The question is which pressure brings the volume per atom of Al3Ni9C (P4/mmm) to 10.58 Å³, within 0.02 Å³. Calculations with MACE-MPA-0 in MACE answer it. The set of possible settings is limited to 0, 3, 6 and 9 GPa.

At 0 GPa, the first result is 11.08 Å³. So far the result is too high. Since pressure lowers the volume per atom, the next setting is 3 GPa. It gave 10.90 Å³. A straight line through the last two runs reaches the target near 8.3 GPa. The nearest available setting is 9 GPa. It gives 10.59 Å³. This matches the target within the tolerance. The search ends here.